Among crystals that contain titanium, a crystal with the right longitudinal speed of sound

The task is to pick out, among 12 crystals that contain titanium, one with a longitudinal speed of sound of 5.326 km/s, within 0.100 km/s. Each candidate is calculated in turn with PBEsol in VASP 6.6.1.

What earlier calculations tell us about the volume per atom of the candidates is summarised in this table.

| candidate | volume per atom (Å³) |
|---|---|
| TiNb (Cmmm) | 16.9 |
| TiNbB (P3m1) | 14.0 |
| Mg2TiGeO6 (R3) | 10.0 |
| TiIr3 (Cu3Au type) | 14.1 |
| Zr3TiNi4Sn4 (P-43m) | 18.2 |
| TiAlN2 (I-42d) | 11.2 |
| ZrHf2TiN4 (I-4m2) | 11.0 |
| TiCoAs (half-Heusler) | 14.2 |
| Mg2TiSnO6 (R3) | 10.8 |
| LiTiS2 (R-3m) | 15.3 |
| TiMo (Cmmm) | 15.4 |
| Ti3AlC (Pm-3m) | 14.2 |

The choice is guided by a trend seen in earlier results for crystals that contain titanium: those with a larger volume per atom mostly have a lower longitudinal speed of sound.

1. The calculation begins with Mg2TiGeO6 and returns 8.198 km/s.
2. That is too high, so the next candidate should have a larger volume per atom: TiMo, with 15.4 Å³. It gives 5.687 km/s.
3. On a linear estimate from the last two results, the target lies at a volume per atom near 16.2 Å³. TiNb, with 16.9 Å³, is the closest of the remaining crystals and gives 5.359 km/s.

This is within the tolerance of the target value, so this crystal is the answer.